Our goal here: a volume per atom of 11.0 Å³ for NbO2 (I4_1/amd), within 0.1 Å³, by choosing the right biaxial strain in the (001) plane. All runs are done with PBEsol in VASP. You can pick from -3, -1.5, 0, +1.5 and +3 %, and no other settings are possible for the runs.

Starting at -1.5 %, we obtain 11.3 Å³. We know that stretching a crystal usually gives it more volume. With the current value too high, that points towards -3 %, and the run there gives 11.0 Å³. That falls within the tolerance, so the search is finished.